Search for a specified mean nearest-neighbour distance among crystals that contain titanium

The task is to identify which of 13 crystals that contain titanium has a mean nearest-neighbour distance of 2.5896 Å, within 0.0060 Å. The mean nearest-neighbour distance is calculated for one candidate at a time with rev-vdW-DF2 in VASP.

The table below lists the known mean atomic mass for each candidate.

```
candidate    structure  mean atomic mass (u)
TiSn2S6          P-31m                  53.1
TiSiS2            Pmm2                  35.0
Ti2SbP2       P6_3/mmc                  55.9
Zr2HfTiS8         P3m1                  55.4
TiSnSe4           P2/m                  80.4
TiMoCl4           P2/m                  47.6
Ti2TeSeS2         P3m1                  61.1
Zr2TiSe6           R-3                  78.2
TiPdTe4          P-3m1                 110.8
ZrTiSe4           P2/m                  75.8
Ti2Sn3Se5S5       P3m1                  67.1
BaSrTi2O6       P4/mmm                  41.7
ZrTi3Se4S4        P3m1                  56.6
```

Previous results for crystals that contain titanium suggest that a higher mean atomic mass is mostly accompanied by a larger mean nearest-neighbour distance. The next candidate is chosen on this basis.

The search begins with Zr2TiSe6. Its mean nearest-neighbour distance is calculated as 2.6106 Å. The result lies above the target, so ZrTiSe4 is taken next because of its lower mean atomic mass of 75.8 u. It gives 2.5983 Å. To lower the result, the next crystal has a lower mean atomic mass: Ti2Sn3Se5S5, at 67.1 u. Its calculation gives 2.5878 Å. This is the crystal in question, and no further candidates are examined.